Problem: find the pressure for which the lattice parameter a of NbAu2 (P6/mmm) equals 4.630 Å within a tolerance of 0.004 Å. Calculations use r2SCAN in the unnamed plane-wave code. Consider only 0, 4, 8 and 12 GPa, since runs at any other setting are not possible here.

The first run, at 8 GPa, gives 4.603 Å.
The current result is too low. It is known that pressure usually shortens the lattice parameters. The search therefore moves to 4 GPa, which gives 4.631 Å.
The tolerance is satisfied, and the search is complete.